A screen of crystals of four elements for a target minimum direct gap

Candidates are calculated one after another until one has a minimum direct gap of 3.4 eV, within 0.2 eV. The pool holds 12 crystals of four elements. The method is PBEsol in the unnamed code.

Earlier calculations provide the formation energy for all candidates. The table gives them.

```
candidate           formation energy (eV/atom)
Ba2TaAlO6 (Fm-3m)                       -3.122
ZrTiCo2Sb2 (P-4m2)                      -0.751
BaAgSeF (P4/nmm)                        -2.067
Mg2HfSiO6 (R3)                          -2.963
Li2TaNbO6 (R-3)                         -2.678
Ge3SnTe2Se2 (Cm)                        -0.206
Al2GaInSb4 (P-4m2)                      -0.098
LaLuSc2O6 (R3)                          -3.571
ZrSn2Pb3O9 (Pmm2)                       -1.805
GaInCu2O4 (P-3m1)                       -1.216
Si2GeSnO8 (P3m1)                        -2.019
LaSc2S4I (P4/mmm)                       -1.828
```

Among crystals of four elements, a higher formation energy mostly goes with a smaller minimum direct gap. This rule comes from earlier results. It is used to pick the next candidate.

1. The first candidate is Mg2HfSiO6. Its minimum direct gap comes out as 4.9 eV.
2. This is above the target. The next candidate should have a higher formation energy. The choice is LaSc2S4I (-1.828 eV/atom), which gives 0.7 eV.
3. The last two results, joined by a straight line, suggest a formation energy of about -2.558 eV/atom. Among those left, Li2TaNbO6 (-2.678 eV/atom) is closest, and it gives 3.0 eV.

No match was found. For the wanted crystal, the formation energy should lie between -2.963 eV/atom and -2.678 eV/atom. This follows from the results so far and from the rule that guided the search. No candidate left untried falls between these values. The result nearest to this range was that of Li2TaNbO6, at 3.0 eV.